Finding a crystal with a chosen ionisation energy among films with (11-20) faces

Among 8 films with (11-20) faces, one with an ionisation energy of 5.094 eV is wanted. Results within 0.040 eV count as a match. The ionisation energy comes from LDA calculations in SIESTA 5.4.2, done for one candidate after another. The crystal structures had been relaxed with PBE before these calculations. Earlier calculations provide the band gap of all candidates. These values are listed below.

```
candidate          crystal structure             film  band gap (eV)
CdHgS2(11-20)                   P3m1            4.2 Å          2.093
Al2PN(11-20)                    P3m1            3.5 Å          2.556
Pb2SeS(11-20)                   R-3m            8.6 Å          1.172
Ga5SbAs2P2(11-20)                R3m            8.1 Å          0.979
AlGaInSb3(11-20)                P3m1            9.0 Å          0.769
SnPbTeSe(11-20)                  R3m            8.9 Å          0.811
SiGe5(11-20)                    P3m1  4.0 Å, H-capped          1.867
GaInBAs3(11-20)                 P3m1            7.9 Å          0.716
```

Among films with (11-20) faces, a larger band gap mostly goes with a higher ionisation energy. This is known from earlier results. It helps us choose the next candidate. For the first run, I chose SnPbTeSe(11-20). Its calculated ionisation energy is 4.790 eV. The last result is below the target. So I looked for a larger band gap. Ga5SbAs2P2(11-20) has a band gap of 0.979 eV and gives 5.092 eV. The target of 5.094 eV is met within the tolerance. The search over crystals took two runs.